**Pressure needed to reach a target elastic constant C12 in Ti (hcp)**

The task is to find the pressure at which Ti (hcp) has an elastic constant C12 of 124.7 GPa, to within 2.0 GPa. The calculations use PBEsol in VASP 6.6.1. The runs were limited to 0, 5, 10 and 15 GPa, and any answer has to be chosen from among these settings.

We begin at 5 GPa, where the calculation gives 109.2 GPa. The value falls short of the target, but from one run the direction cannot be known. A second run at 0 GPa gives 92.9 GPa.

A linear estimate from the last two results puts the target near 9.8 GPa. We run the closest available setting, 10 GPa, and obtain 125.6 GPa. That result is close enough to the target of 124.7 GPa, and no further runs are needed.